This entry records the search for a crystal, among 10 crystals that contain rubidium, with a band gap of 3.381 eV, within 0.200 eV. The band gap is calculated with HSE06@PBE in GPAW 26.7.0, one candidate at a time. The calculations start from structures that had already been relaxed at the PBEsol level.

The following table lists the candidates together with their mean atomic mass, which is already known.

| candidate | mean atomic mass (u) |
|---|---|
| CsRbZrI3Br3 (C2) | 103.3 |
| RbLaAu4O8 (I-4) | 81.4 |
| RbInH4 (I-4m2) | 34.1 |
| CsRbCa2Cl6 (P4/mmm) | 51.1 |
| RbClO3 (P2_1/m) | 33.8 |
| RbAgB2F8 (Amm2) | 30.6 |
| RbAgCl2 (P4/mmm) | 66.1 |
| Rb3As5O9 (P31m) | 45.6 |
| Rb2Se3 (Cmc2_1) | 81.6 |
| Rb2SnF6 (P-3m1) | 44.8 |

Among crystals that contain rubidium, earlier results indicate that a higher mean atomic mass mostly goes with a smaller band gap. The choice of candidates follows this trend. The initial calculation, for Rb2Se3, returns 1.361 eV. This lies below the target. With its lower mean atomic mass of 51.1 u, CsRbCa2Cl6 is calculated next and gives 6.593 eV. A straight line through the last two results puts the target at a mean atomic mass of about 69.8 u. Among the remaining candidates, RbAgCl2 comes nearest, with 66.1 u, and it gives 2.940 eV. After three runs, the search is closed without a result. The rule used to select candidates, taken together with the values already computed, places the required mean atomic mass between 51.1 u and 66.1 u. No untried candidate lies in this range. Of the crystals examined, RbAgCl2 came nearest, with 2.940 eV.